The question here is at which biaxial strain in the (100) plane the in-plane stress of LiSc2Ga2 (P4/mbm) reaches -3.047 GPa, within 0.300 GPa, and we answer it with PBE calculations in VASP. Now, runs can be done at -2.4, -1.2, +1.2 and +2.4 %, but not at any other setting.

The first run is at +2.4 %, and it comes out at 2.369 GPa. The value so far is too high, and since more stretching needs more tensile stress, the next setting to try is +1.2 %, which gives 1.257 GPa. From the last two runs, a straight line suggests about -3.4 %. So -2.4 % is next, being the nearest we have, and it comes out at -2.943 GPa. That is within the tolerance of the target, so the search stops here.